We want to find the pressure at which MgGe2PbN4 (Cm) has a lattice parameter b of 5.67 Å, to within 0.01 Å. The calculations use PBE in Quantum ESPRESSO. Keep in mind that the runs are limited to 0, 2.5, 5, 7.5 and 10 GPa.

Our first calculation is at 10 GPa, and it gives 5.52 Å. We are too low at the moment. Recall that pressure usually shortens the lattice parameters. Following that, we try 7.5 GPa next, which gives 5.56 Å. A linear estimate from the last two points puts the target near 0.6 GPa, so we run at 0 GPa, the closest setting, and get 5.67 Å. That meets the target: at 0 GPa, the value is 5.67 Å, after three runs in total.